The task is to find the share of Cu replaced by Li at which the lattice parameter c of NiCu2Ag (P2_1/m) reaches 8.545 Å, within 0.002 Å. We answer it with r2SCAN calculations in the unnamed plane-wave code. Here the available settings are 0, 6.25, 12.5 and 25 %, and results exist for no others.

The first run, at 12.5 %, gives 8.559 Å. That lies above the target. To learn which way to move, we add a run at 6.25 %, which gives 8.544 Å. This meets the target of 8.545 Å within the tolerance, which ends the search. An interpolation between the runs puts exactly 8.545 Å at roughly 6.67 %.